Calculations with PBEsol in GPAW are used to find the strain along [111] under uniaxial stress that brings the uniaxial stress of Ge (diamond) to -2.07 GPa, within 0.20 GPa. Calculations are available only at the following settings: -1.6, -0.8, +0.8 and +1.6 %.

Starting at -0.8 %, the value comes out as -1.05 GPa. It is known that more stretching needs more tensile stress. As the value is too high, the search moves to -1.6 % and obtains -2.11 GPa. The value falls inside the tolerance around the target, -2.07 GPa, and the search ends. Interpolation between the runs places exactly -2.07 GPa at about -1.570 %.